Finding a crystal with the wanted longitudinal speed of sound among crystals that contain aluminium

Which of these 13 crystals that contain aluminium reaches a longitudinal speed of sound of 8.894 km/s, within 0.200 km/s? We find out by running PET-OMat-S in UPET on one candidate after another.

Here is the mean nearest-neighbour distance for each candidate, taken from earlier calculations.

```
candidate     structure  mean nearest-neighbour distance (Å)
Zn3Al3As2PS3         Cm                               2.3643
Al2Ga2SbAs2P       Aem2                               2.4720
Al3InBi3As           Cm                               2.6734
ZnAl3Pt12        P4/mmm                               2.7508
Sc3Al3Ga2Pt       P-62m                               2.6824
ZrMn6Al3As3       P-6m2                               2.5592
Al2CoCu            P2_1                               2.4171
ScAlGaN3           I4mm                               2.0392
Sc2AlN3            C2/m                               2.1387
Al3CoNiIr          P3m1                               2.5107
Ca2NbAlS6            R3                               2.4608
AlGa4Sb2As3         R3m                               2.5391
YSc2AlN4           Pmmm                               2.1900
```

Among crystals that contain aluminium, a larger mean nearest-neighbour distance mostly goes with a lower longitudinal speed of sound, according to earlier results. That helps us pick the next candidate. Starting with Al2Ga2SbAs2P, we get 5.126 km/s. Since the result is below the target, we pick ScAlGaN3, with a smaller mean nearest-neighbour distance of 2.0392 Å. Result: 8.885 km/s. This crystal meets the target, and we stop after two runs.